This search looks among 10 crystals that contain lanthanum for a band gap of 3.616 eV, within 0.100 eV, calculating one candidate at a time with PBE in CP2K.

Values of the formation energy from earlier calculations are collected below for all candidates.

```
candidate   structure  formation energy (eV/atom)
LaTaSi2O8       I-4m2                     -2.7695
La2MnAlO6      P4/mmm                     -2.9061
La2CuS4        I4/mmm                     -1.5683
LaLuTl2S4        C2/m                     -1.5209
LaAlO3          P-6m2                     -2.5849
LaTaFe4Si4       C2/m                     -0.3381
La2O3            C2/m                     -3.3243
LaScO3           Pnma                     -3.4991
La3Al2GaO9      P-3m1                     -3.0066
La4PClO4         C2/m                     -2.8731
```

Among crystals that contain lanthanum, a higher formation energy has mostly gone with a smaller band gap in earlier results. The search uses this as a guide.

The search begins with LaTaFe4Si4, which gives 0.000 eV. LaTaSi2O8 follows, as its formation energy of -2.7695 eV/atom is lower and the last result was too low. The result is 3.006 eV. A straight line through the last two results puts the target at a formation energy of about -3.2629 eV/atom. Of those left, La2O3 comes nearest (-3.3243 eV/atom), and it gives 3.551 eV. This is within the tolerance of the target, so this crystal is the one sought.